# Matching a target defect formation energy within a set of point defects in crystals that contain aluminium

We want to find which of 14 point defects in crystals that contain aluminium has a defect formation energy of 2.06 eV, within 0.20 eV. We calculate the defect formation energy for one candidate at a time with PBEsol in GPAW.

Earlier calculations give the maximum shift of a host atom of each candidate, as listed below.

| candidate | crystal structure | defect | max. shift of a host atom (Å) |
|---|---|---|---|
| AlInP2 | P-4m2 | P-on-In antisite, cell of 32 atoms | 0.1 |
| Al4AsP3 | Pm | P interstitial, cell of 33 atoms | 1.1 |
| ScAl2InN4 | P2/m | N vacancy (next to 3 Al, 1 In and 2 Sc), cell of 31 atoms | 0.3 |
| YAl2 | cubic Laves | Y vacancy, cell of 23 atoms | 0.2 |
| AlBN2 | P3m1 | B-on-Al antisite (site 2 of 2), −2% biaxial strain in the (0001) plane, cell of 32 atoms | 0.3 |
| Al2GaAs3 | Imm2 | As vacancy (next to 3 Al and 1 Ga), cell of 29 atoms | 0.4 |
| TaNb2Al9 | Immm | H interstitial, cell of 37 atoms | 0.1 |
| Al3Ga5As8 | Cm | Li interstitial, cell of 33 atoms | 0.1 |
| ZrAl2Ga | I4/mmm | Ga-on-Al antisite, cell of 36 atoms | 0.0 |
| GaAlAs2 | R3m | Al-on-Ga antisite, cell of 28 atoms | 0.0 |
| AlB3P4 | P-43m | B vacancy, cell of 31 atoms | 0.3 |
| AlGa2As3 | Cm | Ga-on-Al antisite (site 1 of 2), cell of 24 atoms | 0.0 |
| RbKAl2F8 | Cmmm | Al vacancy, cell of 23 atoms | 1.3 |
| AlInAsP | Cc | As vacancy, cell of 31 atoms | 0.7 |

Earlier results for point defects in crystals that contain aluminium show that those with a larger maximum shift of a host atom mostly have a higher defect formation energy. I use this to guide the choice. We start with the N vacancy in ScAl2InN4, whose defect formation energy comes out at 3.46 eV. This is above the target, so we pick a crystal with a smaller maximum shift of a host atom next: the Y vacancy in YAl2, with a maximum shift of a host atom of 0.2 Å. It gives 2.31 eV. With the result above the target, we turn to a smaller maximum shift of a host atom. The candidate the P-on-In antisite in AlInP2 has a maximum shift of a host atom of 0.1 Å and gives 2.17 eV. The result falls within the tolerance, so this is the crystal the search is after.